# Thickness of a film with (0001) faces as a control parameter for the band gap of ZnSnO3 (R-3)

The thickness of a film with (0001) faces at which the band gap of ZnSnO3 (R-3) equals 2.520 eV within 0.050 eV is sought. Calculations are carried out with WC in SIESTA. The crystal structures used here had been relaxed beforehand with PBE. The available settings are limited to 4.8, 9.5, 14.3 and 19.1 Å, and no runs are possible at other values.

The search is started at 19.1 Å, where 1.534 eV is found. The first run was made at the extreme setting of the range, and the value obtained there was too low. Only settings on one side remain, so 9.5 Å is run next. It gives 1.944 eV.

Moving on in the same direction, a run at 4.8 Å is made, giving 2.519 eV. Since 2.519 eV, obtained at 4.8 Å, is within the accepted tolerance, 4.8 Å is taken as the result of the search.